12 films with (100) faces that contain silicon are candidates. Goal: work function 4.09 eV within 0.06 eV. The work function of each is computed in turn with r2SCAN in the unnamed plane-wave code.

Mean nearest-neighbour distance from earlier calculations, by candidate:

```
candidate	crystal structure	film	mean nearest-neighbour distance (Å)
LaCu2Si2(100)	I4/mmm	6.2 Å	2.5225
ZrTi2Si3(100)	–	11 Å, Zr at the surface	2.6709
Ni3SiGe2(100)	–	8 Å, Si at the surface	2.3028
ThCu2Si2(100)	P4/nmm	8.2 Å	2.5004
Hf2SiGe3(100)	–	8 Å, Si at the surface	2.5977
TiSi2(100)	Cmcm	7.0 Å	2.4562
ScZrHf2Si4(100)	–	11 Å, Sc at the surface	2.6012
PdSi(100)	Pnma	13.9 Å	2.4186
ZrTi2TaSi4(100)	–	10 Å, Ta at the surface	2.5485
Co2NiSi6(100)	I4/mmm	7.5 Å	2.2922
WMoSi4(100)	Cmmm	4.6 Å	2.5114
TaW2Si6(100)	C2/m	4.0 Å	2.4179
```

Earlier results for films with (100) faces that contain silicon show that those with a larger mean nearest-neighbour distance mostly have a smaller work function. This guides the choice of candidates. Candidate 1, TaW2Si6(100): work function 4.67 eV. Above target. ZrTi2TaSi4(100), whose mean nearest-neighbour distance is larger at 2.5485 Å, gives 4.06 eV. This crystal is the one sought. Search complete.